**Si5GeN8 (Pm): strain along [010] under uniaxial stress required for a specified mean nearest-neighbour distance**

Calculations with GFN1-xTB in tblite are used to find the strain along [010] under uniaxial stress at which Si5GeN8 (Pm) has a mean nearest-neighbour distance of 1.7768 Å, within 0.0005 Å. Only the settings -3, -1.5, 0, +1.5 and +3 % are supported for runs.

The first run, at 0 %, gives 1.7739 Å. The result is too low, and because stretching a crystal usually moves its atoms apart, the search moves to +1.5 %. This run gives 1.7759 Å. The result moved toward the target but fell short, so the next run is at +3 %, further on. It gives 1.7771 Å. With this result inside the tolerance, the workflow finishes after three runs.